Calculations with WC in SIESTA are used to find the pressure at which Ni3AgSn2Sb (Cm) has a volume per atom of 15.8 Å³, to within 0.1 Å³. Calculations are available for 0, 4, 8, 12 and 16 GPa only.

The first calculation, at 0 GPa, results in 17.1 Å³. It is known that pressure lowers the volume per atom. As the current value is too high, 4 GPa is run next and gives 16.6 Å³.

A straight line through the last two runs reaches the target at about 10.4 GPa. The nearest available setting, 12 GPa, gives 15.8 Å³. At 12 GPa, a value of 15.8 Å³ is found, which meets the target. The search required three runs.